Goal: a volume per atom of 12.123 Å³, within 0.800 Å³, among 10 crystals of three elements. Method LAK, program VASP, one crystal per run. Mean atomic mass of each candidate, already known:

```
candidate,structure,mean atomic mass (u)
HfAlPd2,I4/mmm,104.58
MgBrF,P6_3/mmc,41.07
SiGeSn2,R3m,84.53
ScAlN2,Cm,24.99
GeSnC4,P3m1,39.90
SiGe2Sn3,Cm,88.25
Mg2PN3,Cmc2_1,20.27
Ni3PtGe4,P4/mmm,82.71
AlIn3N4,R-3m,53.43
SiGeO4,Cmmm,27.45
```

Guide for the search: in earlier results for crystals of three elements, volume per atom mostly rises with mean atomic mass, a higher mean atomic mass going with a larger volume per atom.

Start with MgBrF: 22.852 Å³.

Above target. The next candidate, Mg2PN3, has a lower mean atomic mass of 20.27 u and returns 10.800 Å³.

Linear estimate puts the mean atomic mass at about 22.55 u, so ScAlN2 (24.99 u) is next. It gives 10.143 Å³.

Against the heuristic: ScAlN2 is further from the target. Mean atomic mass is not all that counts. Continuing. To bring the result up, SiGeO4 is calculated next, with a higher mean atomic mass of 27.45 u. It gives 8.619 Å³.

SiGeO4 moved the result away from the target, against the rule of thumb. Mean atomic mass does not decide alone. Search continues. To bring the result up, GeSnC4 is calculated next, with a higher mean atomic mass of 39.90 u. It gives 11.807 Å³.

This crystal fits. No further candidates checked.